Among 17 crystals of space group P3m1, one with a maximum zone-centre phonon frequency without LO shift of 780.1 cm⁻¹, within 30.0 cm⁻¹, is sought. Candidates are calculated one at a time with PET-OMAD-S in UPET. The table lists the volume per atom of each candidate from earlier calculations.

| candidate | volume per atom (Å³) |
|---|---|
| Ga3In2BN6 | 11.816 |
| Al5InPN5 | 12.527 |
| CdPbTe2 | 39.674 |
| HgPb2TeS2 | 30.126 |
| TiTaNb2C2 | 13.510 |
| Si3Ge2SnC2 | 16.741 |
| BaSrHgBi2 | 36.142 |
| In4SbAs3 | 29.798 |
| CdZnS2 | 21.900 |
| Cd8Te3Se4S | 29.897 |
| MgCd3Te2S2 | 28.675 |
| AlSbAsP | 26.605 |
| TaWMo3As5 | 16.017 |
| HfMoAsC | 14.084 |
| AlSbP2 | 25.185 |
| GeSnPb4 | 36.894 |
| AlGa2SbP2 | 22.749 |

Earlier results for crystals of space group P3m1 show that those with a larger volume per atom mostly have lower values of maximum zone-centre phonon frequency without LO shift. This guides the choice.

Calculated first, HfMoAsC gives 592.8 cm⁻¹.

The value is too low, so Ga3In2BN6 is tried next for its smaller volume per atom of 11.816 Å³. It gives 1099.1 cm⁻¹.

By a straight line through the last two points, the target lies at a volume per atom near 13.245 Å³. The closest candidate left, TiTaNb2C2 at 13.510 Å³, yields 646.6 cm⁻¹.

Through the last two results, a straight line meets the target near a volume per atom of 13.010 Å³. Al5InPN5, with 12.527 Å³, is closest of those left and gives 794.3 cm⁻¹.

This is the crystal that was looked for, and the search ends.